A search was made for the share of Se replaced by S at which the lattice parameter b of Ga2Se5 (C2/m) equals 3.619 Å to within 0.010 Å, using rVV10 as implemented in the unnamed code. Calculations are available only at 0, 40, 60, 80 and 100 %, so the search is confined to these settings.

At 80 %, the initial run yields 3.685 Å.

To learn how the value responds, a second run at 100 % follows the first, too high, result. It gives 3.616 Å. This lies within the tolerance, and the search ended there.